Target: a Young's modulus of 601.7 GPa (tolerance 20.0 GPa) among 12 crystals of space group P-6m2. I run LDA in VASP 6.6.1 on one candidate after another. Earlier calculations give the following mean nearest-neighbour distance for the candidates:

```
candidate	mean nearest-neighbour distance (Å)
LaScO3	2.190
SiGe	2.371
NbW2CN2	2.176
Rb3ICl2	3.271
TaNbN2	2.204
WMo3N4	2.143
Au2PdPt	2.770
Sc2AlGaO6	1.922
NaVSeS	2.496
TiNbC2	2.093
Na3ICl2	2.846
NaTaSeS	2.588
```

For crystals of space group P-6m2, earlier results suggest that the Young's modulus is mostly lower where the mean nearest-neighbour distance is larger. I pick candidates on that basis.

1. I begin with Rb3ICl2 and get 19.9 GPa.
2. Since the value is too low, I pick TaNbN2, whose mean nearest-neighbour distance is smaller at 2.204 Å. Result: 607.5 GPa.

This crystal meets the target of 601.7 GPa, and the search is over.